A crystal with a chosen change in volume per atom among point defects in crystals that contain arsenic

I ask which of 12 point defects in crystals that contain arsenic has a change in volume per atom of 1.663 %, within 0.100 %, and calculate the change in volume per atom for one candidate at a time with PBEsol in the unnamed plane-wave code.

The following table collects the distances to the site's neighbours of the candidates, taken from earlier calculations.

```
candidate    crystal structure                                                             defect  mean distance to neighbours (Å)
InAs                 rock salt                                         Si-doped, cell of 32 atoms                             2.83
Al5As2P3                 I-4m2                                         Zn-doped, cell of 50 atoms                             2.42
Ba3LaAs2                  Immm                                         Cd-doped, cell of 30 atoms                             3.51
Al3B2AsP4                  R3m                                         Ge-doped, cell of 40 atoms                             2.27
BaCu4As2                  R-3m                                         Si-doped, cell of 28 atoms                             2.47
AlAs                 NiAs type                                         Si-doped, cell of 36 atoms                             2.59
Al2InSbAs2                P3m1                                                           11.1% Se                             2.65
NbMo3As4                    Pm  Ge-doped, −1% biaxial strain in the (001) plane, cell of 32 atoms                             2.68
Ga4In2As3P3                 P1                                         Si-doped, cell of 36 atoms                             2.36
AlGa5SbAs5                P3m1                                                              5% Ge                             2.42
Sr2As                   I4/mmm                                         Ge-doped, cell of 30 atoms                             3.31
Al3InSb2As2                 C2                                          S-doped, cell of 32 atoms                             2.53
```

In earlier results for point defects in crystals that contain arsenic, crystals with a larger distance to the site's neighbours mostly had a larger change in volume per atom. I rely on this when picking the next candidate. A first calculation, for Al2InSbAs2 with 11.1% Se, gives a change in volume per atom of -0.763 %. Since the result lies below the target, I choose a candidate with a larger distance to the site's neighbours. It is Cd-doped Ba3LaAs2 (3.51 Å), and the result is 2.149 %. From the last two results, a straight line points to a distance to the site's neighbours of about 3.37 Å. I take Ge-doped Sr2As, whose distance to the site's neighbours of 3.31 Å is the closest remaining, and get 0.191 %. After three runs, I have not found a suitable crystal. The results and the search rule place the distance to the site's neighbours of the wanted crystal between 3.31 Å and 3.51 Å, and no candidate left untried lies in that interval. The nearest value I obtained was 2.149 %, for Cd-doped Ba3LaAs2.